The question was which of 9 crystals of space group Pmm2 has a maximum zone-centre phonon frequency without LO shift of 141.38 cm⁻¹, within 20.00 cm⁻¹. The maximum zone-centre phonon frequency without LO shift had to be calculated with PET-OMAD-S in UPET for one candidate at a time.

The known values of mean atomic mass for the candidates are these:

```
candidate  mean atomic mass (u)
Si2SnC                    46.72
Cd7Pd                    111.66
ScGa2Mo                   70.09
GeSn2C                    80.52
TaNbSiGe                  93.64
Zn6GeSn                   72.95
NbRuN2                    55.50
LaAuBiSb                 166.66
TaNb3Sb4                 118.34
```

For crystals of space group Pmm2, earlier results indicate that the maximum zone-centre phonon frequency without LO shift is mostly lower where the mean atomic mass is higher. The choice of candidates followed this.

The first candidate was GeSn2C, for which the maximum zone-centre phonon frequency without LO shift came out as 622.24 cm⁻¹. To bring the value down, the next crystal needed a higher mean atomic mass. I took LaAuBiSb, with 166.66 u, and the result was 138.13 cm⁻¹. That result identifies the crystal I was looking for, and no further candidates were examined.